We want the biaxial strain in the (001) plane that brings the band gap of Cs2TlBiBr6 (Fm-3m) to 1.45 eV. A deviation of up to 0.02 eV is accepted. The runs use PBE, in VASP. Runs are only possible at -2.4, -1.6, -0.8 and 0 %.

We start at -1.6 %. The result is 1.55 eV.

The value is above the target. To find out which way to move, we add a run at -2.4 %. This gives 1.44 eV. That is close enough to 1.45 eV. The search stops after two runs.